For K3Bi (Fm-3m), I want the pressure that puts the minimum direct gap at 0.238 eV, within 0.020 eV. The runs use PBEsol in VASP. I could only run the calculations at 0, 0.5, 1 and 1.5 GPa.

The first run, at 1.5 GPa, gives 0.555 eV. At the extreme setting used first, the computed value is too high. The remaining settings lie on a single side, and 0.5 GPa is taken next. It gives 0.358 eV.

From a straight line through the last two points, the target should lie at about −0.11 GPa. The closest setting I can use is 0 GPa, and it gives 0.251 eV. This result is within the tolerance, which ends the search after three runs.

I collect the runs from this section in the following table, in chronological order.

| pressure (GPa) | minimum direct gap (eV) |
|---|---|
| 1.5 | 0.555 |
| 0.5 | 0.358 |
| 0 | 0.251 |